Question: at which biaxial strain in the (001) plane does the mean nearest-neighbour distance of FeCo (CsCl type) reach 2.4470 Å, within 0.0007 Å? We answer it with calculations using PET-OMat-S in UPET. The available settings are -3.6, -2.4, -1.2 and 0 %. There are no runs at any other setting.

We start at 0 %. That gives 2.4614 Å. We know that stretching a crystal usually moves its atoms apart. With the current value too high, that points to -2.4 %, and the run there gives 2.4501 Å. A linear estimate from the last two runs gives about -3.1 %. The closest available setting is -3.6 %, and it gives 2.4466 Å. This lies within the tolerance of the target, and the search is done.